The question is at which biaxial strain in the (0001) plane the strain normal to the plane of Zr2Al4C5 (R-3m) reaches -0.26 %, within 0.06 %. Calculations with PET-MAD-S 1.6 in UPET 0.3.1 answer it. Only the settings -1.5, -0.75, +0.75 and +1.5 % are available for runs.

The search starts at -0.75 %. The value there is 0.28 %. It is known that a crystal that is stretched in a plane usually gets thinner across it. The value reached so far is too high. The next run therefore uses +1.5 %. Its result is -0.55 %. A straight line through the two latest points reaches the target at roughly +0.71 %. The setting +0.75 % comes closest. The run there gives -0.28 %. This lies within the tolerance, and the search ends.

The table below lists all runs in the order in which they were made.

| strain (%) | normal strain (%) |
|---|---|
| -0.75 | 0.28 |
| 1.5 | -0.55 |
| 0.75 | -0.28 |